At which pressure does the change in volume per atom of Sc2Ge2O7 (C2/m) reach -3.6 %, within 0.3 %? Calculations with r2SCAN in VASP answer this. The possible settings are 3, 6, 9 and 12 GPa, and no others.

First result: -5.5 %, at 9 GPa. The value is too low. With only one point, the direction is unclear, so we try 12 GPa, which gives -7.3 %. From a straight line through the last two runs, the estimate is 5.8 GPa. The run at 6 GPa, nearest to it, gives -3.8 %. That is within tolerance, so no further run is needed. The search took three runs.